# Tuning the maximum zone-centre phonon frequency without LO shift of TiN (rock salt) by strain along [111] under uniaxial stress

This entry determines, by GFN1-xTB calculations in tblite 0.8.0, the strain along [111] under uniaxial stress at which TiN (rock salt) attains a maximum zone-centre phonon frequency without LO shift of 277 cm⁻¹ within 1 cm⁻¹. For this question I am restricted to runs at 0, +0.8, +1.6 and +2.4 %.

The first run, at 0 %, gives 286 cm⁻¹. The first run used a setting at one end of the available range, and its result was too high. Only the settings on one side of it are left, so I run +1.6 % next. It gives 281 cm⁻¹. The linear estimate through the last two points is +2.88 %. Taking the nearest available setting, +2.4 %, I obtain 277 cm⁻¹. With this value inside the tolerance, the search is complete after three runs.